This memo sets out a search for the share of Ni replaced by Co giving AlNi (CsCl type) a density of 6.13 g/cm³ within 0.01 g/cm³, using SevenNet-0 calculations in SevenNet. Calculations can only be run at the following settings: 0, 25, 50, 75 and 100 %.

Starting at 50 %, the value obtained is 6.01 g/cm³. This is too low, and a single run does not show which way to go, so a second run was made at 75 %. It gives 6.07 g/cm³. On a linear estimate the target lies at roughly 100 %, so the next run was at 100 %. It gives 6.13 g/cm³. That lies within tolerance, and no further runs are needed.